At which biaxial strain in the (110) plane does Zn4Si3GeN8 (P-4) have a minimum direct gap of 3.15 eV, within 0.01 eV? The calculations below, done with LDA in VASP, answer this. Settings other than -0.8, 0, +0.8 and +1.6 % cannot be run.

At +0.8 %, the first run gives 3.08 eV.

The value is too low. With only one run the direction is unknown, so I tried +1.6 %, which gives 3.01 eV.

Drawing a straight line through the last two results puts the target near 0.00 %. I ran the nearest setting, 0 %, and got 3.15 eV.

That is within the tolerance of the target, so the search ends here.